This search seeks the share of In replaced by Al at which the lattice parameter a of GaIn3Te3Se (Immm) equals 5.781 Å within 0.010 Å, computed with PBEsol in GPAW. Calculations are available only at 0, 33.3, 66.7 and 100 %.

We begin at 0 % and obtain 5.989 Å. The first run, at an extreme setting, gave a value too high, so only settings on one side remain. 66.7 % is next and gives 5.786 Å. After two runs, the result at 66.7 %, 5.786 Å, matches the target.